The target is a density of 5.189 g/cm³ for ZrI4 (P2/c), with an accepted deviation of 0.005 g/cm³. The required strain along [100] under uniaxial stress is found from a series of LDA calculations in CP2K. Only the settings -2.4, -1.2, 0, +1.2 and +2.4 % are available for runs.

The initial setting is +2.4 %, for which the calculation gives 5.158 g/cm³.

The value obtained so far is too low. Since stretching a crystal usually lowers its density, the next run is made with +1.2 %, which gives 5.188 g/cm³. The search therefore ends, the target of 5.189 g/cm³ having been reached within the tolerance after two runs.